Which of the films that contain molybdenum has the density of states near the Fermi level we are after?

In this exercise, we search 15 films that contain molybdenum for one with a density of states near the Fermi level of 0.54 states/eV per atom, to within 0.03 states/eV per atom. Each candidate is calculated separately with PBE in Quantum ESPRESSO.

From earlier calculations we already know the mean nearest-neighbour distance of every candidate. Here they are:

| candidate | crystal structure | film | mean nearest-neighbour distance (Å) |
|---|---|---|---|
| HfMo(010) | Cmmm | 9.8 Å | 2.762 |
| Zr3MoN4(11-20) | P-6m2 | 4.7 Å | 2.075 |
| ZrMoN2(11-20) | P-6m2 | 4.5 Å | 2.055 |
| TaMo(100) | – | 10 Å, Ta at the surface | 2.696 |
| Ta2CoMo(110) | Heusler | 8.9 Å | 2.632 |
| AuMo6(111) | – | 13 Å, Au at the surface | 2.668 |
| Mo3B2(100) | P4/mbm | 12.0 Å | 2.137 |
| Nb2MoCN2(11-20) | P-6m2 | 7.4 Å | 2.119 |
| NbMo(100) | Cmmm | 4.8 Å | 2.671 |
| HfWMoSi2Ge(100) | – | 8 Å, Hf at the surface | 2.650 |
| CoMoSi(110) | half-Heusler | 5.9 Å | 2.327 |
| TiNiWMo(110) | F-43m | 4.4 Å | 2.493 |
| CoMo2S4(100) | C2/m | 11.3 Å | 2.280 |
| RuMoN2(100) | Pnnm | 7.4 Å | 2.005 |
| TiTa2W2Mo(010) | – | 14 Å, Ti at the surface | 2.736 |

We pick candidates with one trend in mind. In earlier results for films that contain molybdenum, a larger mean nearest-neighbour distance mostly came with a higher density of states near the Fermi level. We start with CoMo2S4(100). Its density of states near the Fermi level is 0.63 states/eV per atom. Since we are above the target, we move to a smaller mean nearest-neighbour distance and try Mo3B2(100), with a mean nearest-neighbour distance of 2.137 Å. This gives 0.56 states/eV per atom. This lies within the tolerance of the target, so we have found our crystal.